This exercise looks for a band gap of 0.803 eV, within 0.200 eV, among 12 crystals of space group R3m. Candidates are run one after the other with LDA in FLEUR. All structures had been relaxed beforehand with PBEsol. For guidance we use the mean atomic mass, which is known for all candidates:

| candidate | mean atomic mass (u) |
|---|---|
| Ge3Pb | 106.3 |
| AlHgSbSe | 107.1 |
| GaInAsP | 72.6 |
| TaWCN | 97.7 |
| InBP2 | 46.9 |
| BaCaI2F2 | 78.2 |
| ZrGe2SnO6 | 45.1 |
| GaAlSb2 | 85.1 |
| BaCaBr2F2 | 62.5 |
| Mg2BiCl | 73.3 |
| BaCaCl2F2 | 47.7 |
| Al2SbAs | 62.7 |

The search is guided by earlier results for crystals of space group R3m: where the mean atomic mass is higher, the band gap is mostly smaller.

We start with GaInAsP and obtain a band gap of 0.000 eV.

We need a higher value and therefore a lower mean atomic mass. The next candidate, BaCaBr2F2 (62.5 u), yields 4.406 eV.

This is too high, so the next candidate has a higher mean atomic mass: Al2SbAs, with 62.7 u. It gives 0.332 eV.

The search ends without a match. Based on the results so far and the search rule, the wanted crystal should have a mean atomic mass between 62.5 u and 62.7 u, but none of the untried candidates falls in that range. The closest result came from Al2SbAs, with 0.332 eV.